## Matching of a target density within a set of crystals that contain lutetium

The task is to identify which of 9 crystals that contain lutetium has a density of 6.6 g/cm³ within 0.3 g/cm³. Candidates are calculated one after another with PBEsol, using VASP.

Known values of the mean atomic mass are collected for every candidate in the table below.

| candidate | mean atomic mass (u) |
|---|---|
| LuPbBr5 (P4/mmm) | 111.67 |
| LuAg3 (Fm-3m) | 124.65 |
| NaLu (P4/mmm) | 98.98 |
| Ca3Lu (Cu3Au type) | 73.80 |
| LuN (rock salt) | 94.49 |
| LuTl3 (Cu3Au type) | 197.03 |
| Lu2Tl (P6_3/mmc) | 184.77 |
| LuH (rock salt) | 87.99 |
| LuSe (rock salt) | 126.97 |

In earlier results for crystals that contain lutetium, the mean atomic mass and the density mostly increase together. This relation, limited to crystals that contain lutetium, served as a guide in the search. For Ca3Lu, the first candidate, the density is calculated to be 3.3 g/cm³. A crystal with a higher mean atomic mass is required because the result lies below the target. LuPbBr5, with a mean atomic mass of 111.67 u, is calculated next and gives 6.8 g/cm³. This is within the tolerance of the target, 6.6 g/cm³, and this crystal is therefore identified as the one sought. The search ended after two runs.